### Screening crystals of space group Amm2 that contain oxygen by band gap

The question now is which of 13 crystals of space group Amm2 that contain oxygen has a band gap of 4.1 eV, to within 0.1 eV. I calculate the band gap with r2SCAN in Quantum ESPRESSO, one candidate at a time. The crystal structures had been relaxed beforehand with a different method, PBE. I already know the mean atomic mass of all candidates. Here it is:

```
candidate	mean atomic mass (u)
Mg3Zn5O8	33
BaTiO3	47
Sr2ZrHfO6	54
NaLaTi2O6	35
Ba2ZrTiO6	51
Ba2HfTiO6	60
KYTi2O6	32
Sr2ZrTiO6	41
Y4ZrHfO10	49
KLaTi2O6	37
BaSrTi2O6	42
SrTiO3	37
KNbO3	36
```

For crystals of space group Amm2 that contain oxygen, I know from earlier results that the band gap mostly rises with the mean atomic mass. Where I need a larger band gap, I pick a candidate whose mean atomic mass is higher.

1. For SrTiO3, the first candidate, I find 2.5 eV.
2. Since the value lies below the target, I choose a crystal with a higher mean atomic mass. This is Sr2ZrHfO6 (54 u), which gives 4.0 eV.

With 4.0 eV, Sr2ZrHfO6 meets the target. I needed two runs to get there.